Using r2SCAN in GPAW 26.7.0, we searched for the pressure giving a volume per atom of 19.954 Å³ for YAl2 (cubic Laves), to within 0.020 Å³. The search was limited to the settings for which runs were possible, namely 0, 0.5, 1 and 2 GPa.

A first run at 0 GPa gave 20.171 Å³. The result so far was too high. It is known that pressure lowers the volume per atom, so 0.5 GPa was chosen next and gave 20.053 Å³. A linear estimate from the last two runs put the target near 0.92 GPa, so we ran at 1 GPa, the closest setting available. It gave 19.941 Å³. That met the target. The final setting was 1 GPa, giving 19.941 Å³, after three runs.